Sought: the biaxial strain in the (10-10) plane that brings the band gap of Zn2Cd5Se6S (R3m) to 0.435 eV, within 0.020 eV. Each run uses PBEsol in the unnamed plane-wave code. Runs are restricted to 0, +1.5, +3 and +4.5 %, and the search is confined to these settings.

Starting at +3 %, the result is 0.315 eV. That is too low, and one run does not show which way to go, so a second run follows at +4.5 %. It gives 0.210 eV.

By a straight line through the last two runs, the target lies at about +1.3 %. Taking the nearest setting, +1.5 %, the result is 0.434 eV. This is within the tolerance. The search is complete after three runs.